## Biaxial strain in the plane normal to [001] needed for a given volume per atom of SnO (litharge)

The question is at which biaxial strain in the plane normal to [001] the volume per atom of SnO (litharge) reaches 17.05 Å³, within 0.04 Å³. Calculations with PBE+D3(BJ) in the unnamed code answer it. Runs are available only at -1.94, -0.59, 0 and +1.64 %.

The first run, at 0 %, gives 17.50 Å³. The last result was too high. The next setting was chosen on the side indicated by a known effect. That effect is that stretching a crystal usually gives it more volume. With -0.59 %, the value is 17.36 Å³. The last two runs, joined by a straight line, point to about -1.90 %. The next run is at -1.94 %, the nearest setting. It gives 17.03 Å³. This value lies close enough to the target of 17.05 Å³. The search is complete.

Each run described above appears in the table below. The order is the order of computation.

\begin{tabular}{lr}
\hline
strain (\%) & volume per atom (Å³) \\
\hline
0 & 17.50 \\
-0.59 & 17.36 \\
-1.94 & 17.03 \\
\hline
\end{tabular}